### Finding the biaxial strain in the (11-20) plane that gives NiAs (NiAs type) a chosen volume per atom

Which biaxial strain in the (11-20) plane gives NiAs (NiAs type) a volume per atom of 14.61 Å³? A deviation of up to 0.02 Å³ is accepted. The volume per atom is calculated with PET-OMat-S in UPET. The choice of setting is limited to -1, 0, +1 and +2 %.

The first run, at -1 %, gives 14.25 Å³.

Current value: too low. Because stretching a crystal usually gives it more volume, we move to 0 %. Result: 14.37 Å³.

By a linear estimate, the target lies at about +2.0 %. The closest available setting is +2 %, and it gives 14.61 Å³.

The target is 14.61 Å³, and this result lies within the tolerance. We stop here.